Our goal is a gap between filled and empty levels of 2.58 eV, within 0.05 eV, among 8 phosphorus-doped crystals. We compute the gap between filled and empty levels of one candidate after another with HISS in the unnamed plane-wave code. The next table collects the distance to the site's neighbours for each candidate, as found in earlier calculations.

| candidate | crystal structure | defect | mean distance to neighbours (Å) |
|---|---|---|---|
| ZnGeO3 | Pnma | P-doped, cell of 40 atoms | 2.2728 |
| Y2O3 | Ia-3 | P-doped, cell of 40 atoms | 2.5694 |
| ZnTe | wurtzite | P-doped, cell of 36 atoms | 2.8096 |
| MgWO4 | P2/c | P-doped, cell of 24 atoms | 1.7129 |
| Ba2LaTaO6 | R-3 | P-doped, cell of 30 atoms | 2.5716 |
| Sr3V2O8 | R-3m | P-doped, cell of 52 atoms | 2.2163 |
| GaAgO2 | Pna2_1 | P-doped, cell of 32 atoms | 2.2781 |
| CaTiGeO5 | C2/c | P-doped, cell of 32 atoms | 2.1544 |

The choice follows a trend seen in earlier results for phosphorus-doped crystals. Those with a larger distance to the site's neighbours mostly have a smaller gap between filled and empty levels.

First we calculate P-doped CaTiGeO5, which gives a gap between filled and empty levels of 2.51 eV. The result falls short, so we pick P-doped MgWO4, whose distance to the site's neighbours is smaller at 1.7129 Å. We obtain 2.62 eV. We find our crystal in P-doped MgWO4, with 2.62 eV, after two runs.